At which pressure does ZrHfSiO6 (P2) reach a mean nearest-neighbour distance of 1.754 Å, within 0.001 Å? We answer that by running PET-MAD-S 1.6 calculations in UPET. The runs are limited to 0, 0.5, 1, 1.5 and 2 GPa, with nothing in between.

First try: 1 GPa, which gives 1.758 Å. We know that pressure usually brings the atoms closer together. With the current value too high, the sensible next step is 2 GPa, and that gives 1.754 Å. So we're within the tolerance, and that ends the search.